We want the volume per atom of Ba2TiSnO6 (P4/mmm) to come to 14.8 Å³, within 0.1 Å³, and ask which biaxial strain in the (001) plane achieves this. The answer comes from PBE calculations in VASP. We can carry out runs at 0, +1.5, +3 and +4.5 % and at no other settings.

Starting at +1.5 %, we find 14.2 Å³. So far the value is too low. Physics gives a clear hint here: stretching a crystal usually gives it more volume. Following that hint, we move to +4.5 % and obtain 14.8 Å³. This meets the tolerance, and no further runs are needed.